This search looks through 11 crystals that contain iodine for a Debye temperature of 109 K, within 5 K. I ran PET-OMAD-S calculations in UPET for one candidate after another.

The candidates and their known mean atomic mass are as follows.

| candidate | structure | mean atomic mass (u) |
|---|---|---|
| CsRbAg4I6 | Amm2 | 118 |
| Na4ICl3 | Pm-3m | 41 |
| Li4I3Cl | Pm-3m | 55 |
| RbPbI3 | cubic perovskite | 135 |
| K4ICl3 | Pm-3m | 49 |
| CsI | CsCl type | 130 |
| K4IF3 | Pm-3m | 43 |
| K4I3Cl | Pm-3m | 72 |
| Ag2HgI4 | P-42m | 132 |
| Rb4ICl3 | Pm-3m | 72 |
| Rb4I3Br | Pm-3m | 100 |

Earlier results for crystals that contain iodine show that those with a higher mean atomic mass mostly have a lower Debye temperature. I use this to guide the choice. I started with K4ICl3 and obtained 193 K. Since the value exceeds the target, I took Rb4I3Br, whose mean atomic mass is higher at 100 u. The result was 112 K. That matches the target of 109 K within the tolerance, so this is the crystal I was after.